For Mg3TeSe2 (P3m1), we look for the biaxial strain in the (0001) plane at which the strain normal to the plane comes to 1.526 %, within 0.200 %. Each run is a calculation with PBEsol in VASP. Calculations are available only at the following settings: -1.5, -0.75, +0.75 and +1.5 %.

At +0.75 %, the first calculation gives -0.780 %. The value so far is too low. Since a crystal that is stretched in a plane usually gets thinner across it, the next setting should lie on the side this indicates, so we try -1.5 %. It gives 1.477 %. This lies close enough to the target, and we stop here.